The question is which of 8 crystals of space group P2_1/c that contain oxygen has a band gap of 3.23 eV, within 0.10 eV. The band gap is calculated with LDA in the unnamed code, one candidate at a time.

What is known beforehand is the mean atomic mass of each candidate, as given below.

```
candidate  mean atomic mass (u)
NbON                      40.97
WO3                       57.96
ScOF                      26.65
BHO2                      10.95
TiO2                      26.62
LiNbO3                    29.57
As2O3                     39.57
H6C2SO                     7.81
```

For crystals of space group P2_1/c that contain oxygen, earlier calculations indicate that where the mean atomic mass is higher, the band gap is mostly smaller. This trend steers the search.

First to be calculated is LiNbO3, which comes out at 3.41 eV.

The value is too high, which points to a higher mean atomic mass. The next choice, NbON at 40.97 u, yields 1.57 eV.

To bring the result up, a crystal with a lower mean atomic mass is needed, and As2O3, with a mean atomic mass of 39.57 u, gives 3.18 eV.

The result lies within the allowed deviation from the target, and this crystal ends the search.